The target is a mean nearest-neighbour distance of 2.305 Å for Ni6Pt2Si7Ge (Pm), with a tolerance of 0.001 Å. The biaxial strain in the (001) plane is varied between runs, each calculated with r2SCAN in the unnamed code. At settings other than -3, -2, -1 and 0 %, no runs could be done.

A first run is made at -2 %. It gives 2.296 Å. The current result is too low, and stretching a crystal usually moves its atoms apart. This fixes the side on which the next setting is chosen. At -1 % the calculation gives 2.300 Å. By a linear estimate based on the last two runs, the target lies at about +0.3 %. The next run is therefore at 0 %, with the result 2.305 Å. This result is close enough to the target of 2.305 Å, so the search stops here, after three runs in total.